For BeGa2O4 (P2_1/m), the share of Ga replaced by Al giving a band gap of 3.8 eV, within 0.1 eV, is located through PBE calculations in the unnamed plane-wave code. The available settings are limited to 0, 25, 50, 75 and 100 %. No other values can be run.

Run 1 is at 50 %: 3.4 eV. The first value was too low. A run at 75 %, made to find the direction, gives 3.8 eV. The result lies within the tolerance, and no further runs are needed.